We look for a crystal among 9 crystals of space group Pm that contain nitrogen whose band gap is 1.390 eV, to within 0.080 eV. Each candidate is calculated in turn with PBEsol, using the unnamed plane-wave code. The following table lists the volume per atom of each candidate, taken from earlier calculations.

| candidate | volume per atom (Å³) |
|---|---|
| Ta5Nb3C2N2 | 13.5 |
| Ge5SnN8 | 13.0 |
| AlGa2BAs2N2 | 14.5 |
| Zr2Si3GeN8 | 12.7 |
| Ga2In2AsN3 | 15.7 |
| SiGe4SnN8 | 12.6 |
| SiGe5N8 | 12.0 |
| Al6In2As5N3 | 18.2 |
| Ta3Al3N8 | 13.2 |

Earlier results for crystals of space group Pm that contain nitrogen show that those with a larger volume per atom mostly have a smaller band gap. This guides the choice of the next candidate. The search begins with Ga2In2AsN3. Its calculated band gap is 0.000 eV. This is too low, so a crystal with a smaller volume per atom is next: Ge5SnN8, whose volume per atom is 13.0 Å³. It gives 1.533 eV. A straight line through the last two results places the target at a volume per atom of about 13.3 Å³. The closest remaining candidate is Ta3Al3N8 (13.2 Å³), which gives 1.439 eV. The search is complete after three runs, with this crystal as the result.